## A search of crystals with the rock-salt structure for a specified longitudinal speed of sound

Among 8 crystals with the rock-salt structure, one is sought whose longitudinal speed of sound equals 5.381 km/s within 0.300 km/s. The candidates are calculated one after the other with PET-OMat-S+D3(BJ) in UPET.

Earlier calculations provide the mean nearest-neighbour distance for every candidate, as shown below.

```
candidate  mean nearest-neighbour distance (Å)
MgSe                                      2.71
BaSe                                      3.30
BaTe                                      3.50
MgO                                       2.11
CsF                                       3.02
BaS                                       3.19
BaO                                       2.78
ScN                                       2.24
```

Among crystals with the rock-salt structure, the longitudinal speed of sound has in earlier results mostly fallen as the mean nearest-neighbour distance rises, and the search is guided accordingly.

The first crystal calculated is BaO, with a result of 4.713 km/s. The value is too low. Taking MgSe next, whose mean nearest-neighbour distance is 2.71 Å and thus smaller, gives 5.447 km/s. This lies within the tolerance, and the crystal is accordingly the one sought.